**Finding the share of As replaced by Sb that gives a target volume per atom for GaAs (zinc blende)**

Calculations with PET-OMat-S in UPET were used to find the share of As replaced by Sb at which the volume per atom of GaAs (zinc blende) is 29.99 Å³, within 0.30 Å³. There are no runs outside 0, 25, 50, 75 and 100 %, so intermediate settings cannot be checked.

At 0 % the result is 23.83 Å³. Result of the first run is too low, and it was taken at the outermost setting. The search therefore continues on the only side left, with 25 %, giving 25.35 Å³. Continuing in the same direction to 75 % gives 28.41 Å³. Not far enough yet, so further along at 100 %. Result: 30.02 Å³. That is within the tolerance of the target, so the search stops here after four runs. If exactly 29.99 Å³ is wanted, interpolating the runs gives roughly 99.5 %.

The full list of runs, in order of execution:

\begin{tabular}{lr}
\hline
share replaced (\%) & volume per atom (Å³) \\
\hline
0 & 23.83 \\
25 & 25.35 \\
75 & 28.41 \\
100 & 30.02 \\
\hline
\end{tabular}